Using VASP with r2SCAN, we search for the biaxial strain in the (001) plane at which HfWO4 (Cmmm) reaches a volume per atom of 11.870 Å³, within 0.007 Å³. Calculations are available only at the following settings: -1.5, -1, -0.5 and 0 %.

The search begins at 0 %, where the result is 11.918 Å³. The value so far is too high. Since stretching a crystal usually gives it more volume, the next setting should lie on the side this indicates, so we try -1 %. It gives 11.824 Å³. If we draw a straight line through the last two results, it meets the target near -0.51 %. We run at -0.5 %, the closest setting available, and obtain 11.871 Å³. This lies close enough to the target, and we stop here.